## Selection from crystals that contain antimony by minimum direct gap

Which of 10 crystals that contain antimony has a minimum direct gap of 0.986 eV, within 0.040 eV? Candidates were calculated one at a time with LDA in SIESTA 5.4.2. These calculations used structures relaxed previously with r2SCAN+D3(BJ). For all candidates the mean atomic mass was known in advance:

| candidate | structure | mean atomic mass (u) |
|---|---|---|
| BiSbTe3 | P3m1 | 142.71 |
| CuSbP2Se6 | C2 | 72.11 |
| AgSbP2Se6 | C2 | 76.54 |
| Sb4Te3Se3 | Cm | 110.68 |
| SbSeI | Pnma | 109.21 |
| Sb4Se3S3 | Pmn2_1 | 82.01 |
| BiSbTe2S | R3m | 123.60 |
| Sb2S3 | Pnma | 67.94 |
| GaSb3Te2Se4 | Cm | 100.61 |
| BiSbSe3 | C2/m | 113.53 |

Among crystals that contain antimony, earlier results had shown that the minimum direct gap was mostly smaller where the mean atomic mass was higher. The candidates were picked with this in mind.

BiSbTe2S came first and gave a minimum direct gap of 0.288 eV. This was too low, so a crystal with a lower mean atomic mass came next: AgSbP2Se6, whose mean atomic mass was 76.54 u. It gave 1.047 eV. From the last two results, a linear estimate placed the target near a mean atomic mass of 80.32 u. The candidate closest to this, Sb4Se3S3 with 82.01 u, gave 1.002 eV. This was the crystal that was sought, and the search stopped after three runs.